Search for a given formation energy among crystals of four elements

Among 12 crystals of four elements, one is sought whose formation energy equals -1.81 eV/atom, to within 0.09 eV/atom. Candidates are calculated one after another with PBEsol, using GPAW 26.7.0.

The mean atomic mass of each candidate is already known and is listed in the following table.

```
candidate	structure	mean atomic mass (u)
HfTiNb2Si8	P2	53.07
InCuSn2P4	I-4	67.46
Mg3Zn2Hg3Se8	Cmm2	89.83
BaPbS2O6	P2_1/m	50.46
Li4SiSnP4	Amm2	29.85
Mg2ZrGeO6	Pmm2	30.85
ZnBeHg2Te4	Pmm2	123.25
GaSb2AsP2	P3m1	75.02
ZnHgSnTe3	Imm2	127.91
RbLaSn2O6	P4/mmm	55.78
BaSc2ZrO6	Pmc2_1	41.45
AlGa3SbAs3	Cm	72.83
```

Among crystals of four elements, previous calculations indicate that a higher mean atomic mass generally accompanies a higher formation energy. The search is directed accordingly.

The search begins with BaSc2ZrO6, for which the calculation gives -3.37 eV/atom.

This result is too low, so a crystal with a higher mean atomic mass is taken next: Mg3Zn2Hg3Se8, whose mean atomic mass is 89.83 u. It gives -0.69 eV/atom.

A linear estimate from the last two results puts the target near a mean atomic mass of 69.61 u. Of the candidates still available, InCuSn2P4, at 67.46 u, is closest, and its calculation yields -0.12 eV/atom.

The result for InCuSn2P4 moved away from the target, contrary to the rule of thumb, which shows that the mean atomic mass does not determine the outcome alone. The search continues nonetheless. Since the value exceeds the target, the search turns to a crystal with a lower mean atomic mass, namely HfTiNb2Si8 (53.07 u). The result is -0.63 eV/atom.

As the result is too high, BaPbS2O6 is chosen next, its mean atomic mass of 50.46 u being lower. It produces -1.79 eV/atom.

This crystal is therefore the one sought, and the search concludes.